Task: find the share of Te replaced by Se at which the lattice parameter a of FeTe2 (Pnnm) reaches 4.958 Å, within 0.020 Å. Calculations with LDA in CP2K 2026.2. Runs are available only at 0, 25, 50, 75 and 100 %.

The first calculation, at 75 %, gives 4.849 Å.

Too low. One run does not show the direction, so a second run at 50 %: 4.955 Å.

The result is close enough to 4.958 Å. Search ends.